Tuning the volume per atom of ZrCoBi (half-Heusler) by share of Bi replaced by Sb

The aim here is a volume per atom of 19.1 Å³ for ZrCoBi (half-Heusler), accurate to 0.1 Å³, and the setting to vary is the share of Bi replaced by Sb. All runs use PBE in Quantum ESPRESSO 7.5. It is worth stating the constraint explicitly: the only settings available for runs are 0, 25, 50, 75 and 100 %.

A first run at 100 % yields 18.9 Å³. The first run used a setting at one end of the available range, and its value came out too low. Only settings on one side remain, so the next run uses 50 %. It gives 19.4 Å³. From a linear estimate based on the last two runs, the target should lie near 80 %. The run at 75 %, as close as the settings allow, gives 19.1 Å³. That lies within the tolerance of the target, so the search ends here.

Set out in sequence, the runs just described are as follows.

| share replaced (%) | volume per atom (Å³) |
|---|---|
| 100 | 18.9 |
| 50 | 19.4 |
| 75 | 19.1 |